# Finding a target mean nearest-neighbour distance among crystals of space group Pmn2_1

Our goal is a mean nearest-neighbour distance of 2.276 Å, within 0.030 Å, among 11 crystals of space group Pmn2_1. We compute the mean nearest-neighbour distance of one candidate after another with r2SCAN+D4 in the unnamed plane-wave code. The table lists the mean atomic mass of each candidate, which we already know.

| candidate | mean atomic mass (u) |
|---|---|
| CuSiO3 | 27.9 |
| CuAgAs2Te2 | 96.1 |
| GaAlSb2 | 85.1 |
| Li2MgSiS4 | 24.3 |
| Ga2PN | 46.1 |
| MgCu2SiS4 | 38.5 |
| MgAg2SiS4 | 49.5 |
| B2PN | 16.7 |
| CuAgAs2Se2 | 79.9 |
| Al2PN | 24.7 |
| In2PN | 68.7 |

Earlier results for crystals of space group Pmn2_1 show that those with a higher mean atomic mass mostly have a larger mean nearest-neighbour distance. We use this to guide the choice.

1. The first candidate is Al2PN. It gives 2.012 Å.
2. The value is too low. Next comes MgAg2SiS4, whose mean atomic mass of 49.5 u is higher, and it gives 2.261 Å.

That value matches the target, 2.276 Å, and the search ends after two runs.